The aim is to find the pressure at which ZnO (rock salt) has a band gap of 0.893 eV to within 0.010 eV. Each run is a WC calculation in Elk. Structure relaxation had been done beforehand with PBEsol. No settings other than 0, 3, 6 and 12 GPa can be run.

Starting from 12 GPa gives 1.139 eV. Too high a value from the first run, made at the outermost setting, leaves one side to search. Running 6 GPa next yields 1.007 eV. A linear estimate from the last two points gives about 0.8 GPa. The closest setting available, 0 GPa, gives 0.863 eV. The target lies between the results at 0 GPa and 6 GPa, so the next run is at 3 GPa, between them. It gives 0.936 eV. No available setting reaches the target of 0.893 eV within the tolerance. The target lies between the results at the neighbouring settings 0 GPa and 3 GPa, but neither is close enough. The closest is 0 GPa, with 0.863 eV. A straight line between the two results reaches 0.893 eV at about 1.2 GPa.